**Memo: share of Nb replaced by Hf needed to reach a target bulk modulus for Nb2C (CdI2 type)**

Question: at which share of Nb replaced by Hf does the bulk modulus of Nb2C (CdI2 type) reach 171.6 GPa, within 3.0 GPa? Calculations with PET-OMat-S in UPET are used to answer it. Runs are available only at 0, 33.3, 83.3 and 100 %.

Starting at 100 % yields 143.8 GPa.

Run one was made at the end of the range and returned too low a value. That leaves settings on one side only. 33.3 % comes next and gives 173.7 GPa. That is within tolerance of the target, so the search stops here.